Matching a required mean nearest-neighbour distance within crystals of three elements

I ask which of 10 crystals of three elements has a mean nearest-neighbour distance of 2.41 Å, within 0.03 Å, and calculate the mean nearest-neighbour distance for one candidate at a time with GFN1-xTB in tblite. Known beforehand is the mean atomic mass of each candidate. It is listed here.

```
candidate  structure  mean atomic mass (u)
AlB5As6           Pm                  44.2
Si4SnC5          I-4                  29.1
In5As3P2          C2                  86.1
Ga3As2P           Cc                  65.0
Al3SbAs4       P-43m                  62.8
Al5AsP4        I-4m2                  33.4
TaMo3Se8       P-6m2                  91.7
B4As3N           R3m                  35.3
Si5Ge3Sn2        R3m                  59.6
Ga2InP3         Imm2                  57.9
```

The choice is guided by a trend seen earlier for crystals of three elements. Where the mean atomic mass is higher, the mean nearest-neighbour distance is mostly larger as well. Al3SbAs4 comes first and gives 2.46 Å. Since the result lies above the target, I choose a candidate with a lower mean atomic mass. It is Si5Ge3Sn2 (59.6 u), and the result is 2.47 Å. The result for Si5Ge3Sn2 moved away from the target, against the rule of thumb, so mean atomic mass is not all that counts. I continue the search. To bring the value down I take Ga2InP3, whose mean atomic mass of 57.9 u is lower. It yields 2.44 Å. So this is the crystal the search was meant to find.